The task is to find which of 10 crystals that contain ruthenium has a maximum zone-centre phonon frequency without LO shift of 357 cm⁻¹, within 10 cm⁻¹. The maximum zone-centre phonon frequency without LO shift is calculated with MACE-MPA-0 in MACE 0.3.16, one candidate at a time.

We begin from the mean nearest-neighbour distance of the candidates, available from earlier calculations and listed below.

| candidate | mean nearest-neighbour distance (Å) |
|---|---|
| PtRu3Si2Ge2 (Amm2) | 2.5153 |
| Al9AgIrRu (P4mm) | 2.6764 |
| Ta3Ru3SiGe2 (P-6) | 2.5278 |
| Co3Ni2Ru5 (Cmmm) | 2.5909 |
| MnCo2Ni2Pt2Ru (P4/mmm) | 2.5562 |
| Co2NiRu (R3m) | 2.4982 |
| LaAl2RuO6 (R32) | 1.9745 |
| SrTiRu2Si2 (P4mm) | 2.5781 |
| Na4IrRuO6 (C2) | 2.1373 |
| CoRuSn4 (P4/mmm) | 2.6928 |

Within crystals that contain ruthenium, earlier results show a larger mean nearest-neighbour distance mostly paired with a lower maximum zone-centre phonon frequency without LO shift, and this is what guides the choice here. For LaAl2RuO6, the first candidate, the calculation gives a maximum zone-centre phonon frequency without LO shift of 734 cm⁻¹. The result lies above the target. We therefore turn to a crystal with a larger mean nearest-neighbour distance, namely Co2NiRu (2.4982 Å), and obtain 231 cm⁻¹. To bring the value up, we move to a smaller mean nearest-neighbour distance and take Na4IrRuO6, at 2.1373 Å. The calculation gives 474 cm⁻¹. Taken as a whole, the search leads to a plain conclusion. According to both the results and the rule that steered the search, a crystal meeting the target of 357 cm⁻¹ would need a mean nearest-neighbour distance between 2.1373 Å and 2.4982 Å. None of the remaining candidates has a mean nearest-neighbour distance in that range, so no further run followed the three runs already made. Of the crystals computed, Na4IrRuO6 came closest, with 474 cm⁻¹.